Calculations with PBEsol in Quantum ESPRESSO 7.5 are used, one candidate at a time, to find which of 9 crystals that contain lanthanum has a basal-plane lattice thermal conductivity at 300 K of 1.3 W/(m K) to within 0.3 W/(m K). For each candidate, the transverse speed of sound is already known from earlier calculations and is given in the following table.

| candidate | structure | transverse speed of sound (km/s) |
|---|---|---|
| La2Se3 | P-3m1 | 1.656 |
| La2SO2 | P-3m1 | 3.010 |
| RbLaS2 | R-3m | 2.392 |
| La2SeO2 | P-3m1 | 2.823 |
| LaOF | R-3m | 2.946 |
| LaScO3 | P-6m2 | 2.974 |
| KLaO2 | R-3m | 2.826 |
| La2S3 | P-3m1 | 2.115 |
| RbLaSe2 | R-3m | 2.031 |

Within crystals that contain lanthanum, earlier results show that the basal-plane lattice thermal conductivity at 300 K is mostly higher where the transverse speed of sound is higher. This tendency guides the selection.

First, RbLaS2 is calculated, giving a basal-plane lattice thermal conductivity at 300 K of 3.7 W/(m K). Since the value is too high, a crystal with a lower transverse speed of sound is chosen next. This is La2S3, with 2.115 km/s, and it gives 2.4 W/(m K). According to a linear estimate from the last two results, the target lies at a transverse speed of sound of about 1.881 km/s. Among those left, RbLaSe2 is nearest (2.031 km/s) and gives 3.0 W/(m K). Contrary to expectation, the value for RbLaSe2 moves away from the target. Clearly transverse speed of sound is not the only factor, and the search continues. Since the value is too high, a crystal with a lower transverse speed of sound is chosen next. This is La2Se3, with 1.656 km/s, and it gives 1.2 W/(m K). Since the result is close enough to the target of 1.3 W/(m K), this is the crystal sought, found after four runs.